**Screening of crystals that contain phosphorus for a chosen effective hole mass**

Which of 14 crystals that contain phosphorus has an effective hole mass of 0.150 mₑ, within 0.009 mₑ? To answer this, the effective hole mass was calculated for one candidate at a time with LDA in Quantum ESPRESSO. Each candidate's minimum direct gap has been obtained in earlier calculations. The values are summarised in the following table.

| candidate | minimum direct gap (eV) |
|---|---|
| Al2InP3 (I-4m2) | 1.640 |
| Al4AsP3 (R3m) | 2.115 |
| AlIn6P7 (I-4m2) | 0.804 |
| GaBPN (P-6m2) | 0.739 |
| AlIn2As2P (Cm) | 0.644 |
| Al3As2P (I-4m2) | 1.685 |
| GaAlP2 (Pmc2_1) | 1.455 |
| GaIn4P5 (Cm) | 0.675 |
| SbPO5 (C2/c) | 3.005 |
| GaIn5P6 (Pm) | 0.569 |
| Al2InP3 (Imm2) | 1.519 |
| B3AsPN (P3m1) | 0.391 |
| Al3In3As5P (P3m1) | 0.468 |
| Ga2AsP (P-4m2) | 1.095 |

Earlier results for crystals that contain phosphorus show that those with a larger minimum direct gap mostly have a larger effective hole mass. This trend guided the choice of candidates.

The search opens with GaAlP2, whose effective hole mass comes out at 0.340 mₑ. The value lies above the target. The search therefore moves to Ga2AsP, whose minimum direct gap of 1.095 eV is smaller, and obtains 0.146 mₑ. The search thus ends with this crystal, which meets the target within the tolerance.